The aim is to establish the pressure for which the volume per atom of Mn2CoIr (C2/m) lies within 0.01 Å³ of 11.20 Å³. To this end, runs at several settings were made with PBEsol in VASP 6.6.1. Only the settings 0, 2.5, 5 and 7.5 GPa are accessible to calculation.

Starting at 0 GPa, one obtains 11.29 Å³. At this stage the result is too high. It is known that pressure lowers the volume per atom, and the search therefore moves to 2.5 GPa, where the value is 11.20 Å³. This result agrees with the target of 11.20 Å³ within the tolerance, and the search ends after two runs.